This entry looks for the thickness of a film with (110) faces at which InAs (zinc blende) has an ionisation energy of 5.076 eV, within 0.010 eV. The runs use revPBE+D3(BJ) in CP2K. Before these calculations, each structure had been relaxed with PBE. No setting other than 4.4, 6.5, 8.7 and 10.9 Å is open for a run.

At 10.9 Å, the first result is 4.802 eV. The search began at the end of the range. That first value was too low. So the remaining settings all lie on one side. Next comes 8.7 Å, which gives 4.857 eV. Still short of the target, though the last step helped. The search goes on to 6.5 Å. There the value is 4.859 eV. The last change moved the value the right way. Going further, to 4.4 Å, gives 5.079 eV. That is within the allowed distance from 5.076 eV. The search is complete.